## Which of the crystals that contain hafnium meets a target band gap

Among 10 crystals that contain hafnium, which one reaches a band gap of 5.1 eV, within 0.2 eV? Calculations with r2SCAN+D3(BJ) in the unnamed plane-wave code go through them one at a time.

From previous calculations, the mean nearest-neighbour distance of every candidate is known. The table lists them.

```
candidate           mean nearest-neighbour distance (Å)
ZrHf3Se12 (Cm)                                     2.53
Zr3HfO8 (P-42m)                                    2.07
KHf2BiO6 (C2/m)                                    2.08
Zr2HfTe2Se2S2 (C2)                                 2.65
HfO2 (I4_1/amd)                                    2.06
HfTiSe6 (Pm)                                       2.49
Mg2HfSiO6 (R3)                                     1.87
ZrHf2WO8 (P-4m2)                                   2.07
Zr3Hf2S10 (C2/m)                                   2.55
ZrHf2Se2S4 (C2/m)                                  2.57
```

Earlier results for crystals that contain hafnium show that those with a larger mean nearest-neighbour distance mostly have a smaller band gap, which helps guide the choice.

First up is HfTiSe6, which gives 0.3 eV. Since the value falls short, we turn to Mg2HfSiO6, with a smaller mean nearest-neighbour distance of 1.87 Å. The result is 5.7 eV. Too high, so the next pick has a larger mean nearest-neighbour distance. That is HfO2, at 2.06 Å, and it comes out at 5.0 eV. This crystal fits the target, and the search ends here.